## Target maximum zone-centre phonon frequency without LO shift within crystals of space group P4/mmm

Goal: find which of 10 crystals of space group P4/mmm has a maximum zone-centre phonon frequency without LO shift of 286 cm⁻¹, within 20 cm⁻¹. We calculate the maximum zone-centre phonon frequency without LO shift one candidate at a time with SevenNet-l3i5 in SevenNet. Known mean atomic mass values for the candidates:

\begin{tabular}{lr}
\hline
candidate & mean atomic mass (u) \\
\hline
Mg2HfTiO6 & 37.1 \\
MnFeCo6 & 58.0 \\
LuMg2TaO6 & 50.1 \\
MnCoNi6 & 58.3 \\
CaZr2SnSe6 & 81.5 \\
TiGe3O6 & 36.2 \\
Sr3Fe2NiO6 & 44.1 \\
SrAl2SnO6 & 35.6 \\
Ni3RuSi8 & 41.8 \\
ZrVC2 & 41.5 \\
\hline
\end{tabular}

Earlier work on crystals of space group P4/mmm suggests a rule of thumb: where the mean atomic mass is higher, the maximum zone-centre phonon frequency without LO shift is mostly lower. We follow it here.

Run 1 is ZrVC2, and the maximum zone-centre phonon frequency without LO shift comes out as 619 cm⁻¹. Since the value exceeds the target, the next candidate is MnCoNi6, whose mean atomic mass is higher at 58.3 u. Its result is 288 cm⁻¹. This is the crystal we were looking for, found after two runs.